# Locating a wanted minimum direct gap among crystals of space group I-4m2

Among 11 crystals of space group I-4m2, the aim is to find a crystal with a minimum direct gap of 1.337 eV, within 0.100 eV. The calculations use HSEsol in VASP and treat one candidate at a time. All structures used here had first been relaxed with PBEsol.

The candidates are listed below together with their known mean atomic masses.

| candidate | mean atomic mass (u) |
|---|---|
| ScPbSe2I | 107 |
| Si9Sn | 37 |
| Cd5Te3Se2 | 110 |
| ScSnSe2I | 90 |
| TiGeO4 | 31 |
| HfBN2Cl | 51 |
| Hf2TiSiO8 | 47 |
| ScGeSe2I | 80 |
| Zn5TeS4 | 58 |
| In3Sb2As | 110 |
| Hf2SiPbO8 | 60 |

Since earlier results for crystals of space group I-4m2 show that those with a higher mean atomic mass mostly have a smaller minimum direct gap, the mean atomic mass of each candidate offered a guide to where its minimum direct gap would lie.

For the first candidate, Hf2TiSiO8, the calculated minimum direct gap is 5.495 eV.

This is above the target, and In3Sb2As is chosen next for its higher mean atomic mass of 110 u. It yields 0.176 eV.

A straight line through the last two results puts the target at a mean atomic mass of about 96 u. Of the candidates left, ScSnSe2I comes nearest (90 u), and it gives 0.862 eV.

According to a straight line through the last two results, a mean atomic mass of about 76 u should meet the target. The closest of the remaining crystals is ScGeSe2I, with 80 u, which gives 1.267 eV.

With this, the search has found the crystal it was looking for after four runs.